Finding the pressure that gives InCuO2 (R-3m) a chosen isotopically pure lattice thermal conductivity at 300 K

Which pressure gives InCuO2 (R-3m) an isotopically pure lattice thermal conductivity at 300 K of 26.73 W/(m K), within 0.10 W/(m K)? To find out, we calculate the isotopically pure lattice thermal conductivity at 300 K with PBEsol in VASP 6.6.1 at several settings. Only the settings 0, 3, 6 and 9 GPa are open to calculation, and no values in between can be tried.

The search opens with a run at 0 GPa, which gives 27.03 W/(m K). Starting at an end of the range gave a value that was too high. That leaves a single direction to search in, and the next choice is 3 GPa. It yields 26.68 W/(m K).

This result lies within the tolerance, which completes the search. Interpolation between the runs places exactly 26.73 W/(m K) at about 2.57 GPa.